**Tuning the surface energy of TiNiSi (Pnma) by means of the thickness of a film with (001) faces**

For TiNiSi (Pnma), we look for the thickness of a film with (001) faces giving a surface energy of 2.834 J/m², accepting results within 0.002 J/m². The calculations use r2SCAN in the unnamed plane-wave code. The workflow supports runs at the following settings only: 3.5, 7, 10.4 and 13.9 Å.

A first calculation at 13.9 Å returns 2.840 J/m². The first run used a setting at the end of the available range, and its result was too high. Only settings on one side therefore remain, and the next to try is 10.4 Å, which gives 2.834 J/m². With this value inside the tolerance, the workflow finishes.